Which biaxial strain in the (0001) plane gives CaAlSiH (P3m1) a mean nearest-neighbour distance of 2.0761 Å, within 0.0020 Å? Runs with PBEsol in Quantum ESPRESSO 7.5 settle it. The available settings are -3, -2, -1 and 0 %, and no others can be run.

First run: 0 %, result 2.0883 Å. The current value is too high. It is known that stretching a crystal usually moves its atoms apart. This points to -2 %, and the run there gives 2.0653 Å. A straight line through the last two runs reaches the target at about -1.1 %. The nearest available setting is -1 %, which gives 2.0767 Å. The result lies within the tolerance, so no further run is needed.